Using EAM in LAMMPS, we search for the biaxial strain in the (001) plane at which the volume per atom of Ta (P4_2/mnm) equals 18.36 Å³ within 0.02 Å³. Only the settings -1, -0.5, 0, +0.5 and +1 % are available for runs.

Run 1 at 0 % gives 18.25 Å³.

So far the result is too low, and stretching a crystal usually gives it more volume. The search therefore moves to +0.5 %, giving 18.36 Å³.

That lies within tolerance of the target of 18.36 Å³. The search ends after two runs.